We want to know the pressure at which Cr3MoO8 (Cmmm) has a density of 5.03 g/cm³, to within 0.01 g/cm³. The runs below were done with SevenNet-0 in SevenNet. Results can be looked up for the settings 0, 1.5, 3 and 6 GPa, but not for any intermediate setting.

At 6 GPa, the first run gives 5.11 g/cm³. We know that pressure raises the density. With the value too high, the next run uses 3 GPa and gives 5.03 g/cm³. The result lies within the tolerance, and no further runs are needed.